The task is to pick out, from 8 crystals that contain phosphorus, a crystal whose estimated Vickers hardness is 23.5 GPa within 0.3 GPa. Candidates are run one after another with PET-OMat-S+D3(BJ) in UPET. Table of bulk moduli for the candidates, taken from earlier calculations:

```
candidate    structure  bulk modulus (GPa)
GaAlP2             R3m               84.83
AlP        zinc blende               87.87
B6Sb5P            P31m              112.19
BP         zinc blende              160.47
Al5As4P             Cm               75.42
GaP        zinc blende               82.07
InP        zinc blende               63.87
Al5As2P3         I-4m2               82.36
```

Within crystals that contain phosphorus, earlier results suggest that a higher bulk modulus mostly means a higher estimated Vickers hardness. Candidates picked with that in mind.

Started with AlP. Its estimated Vickers hardness comes out at 7.2 GPa.

Going to a higher bulk modulus because the value is too low: BP, bulk modulus 160.47 GPa, result 23.5 GPa.

This is the crystal sought (target 23.5 GPa). Search stopped after two runs.